### Search over thickness of a film with (110) faces for the surface energy of AlAs (zinc blende)

Target: a surface energy of 0.710 J/m² for AlAs (zinc blende), within 0.001 J/m². Setting varied: thickness of a film with (110) faces. Method: PBE in VASP 6.6.1. Values are available at 4.1, 8.1, 12.2 and 16.2 Å. Other settings have no entries.

The first run, at 16.2 Å, gives 0.712 J/m².

At the end setting of the first run, the value was too high. So the search can only move one way. 12.2 Å comes next, with a result of 0.710 J/m². This is within the tolerance. The search ends here.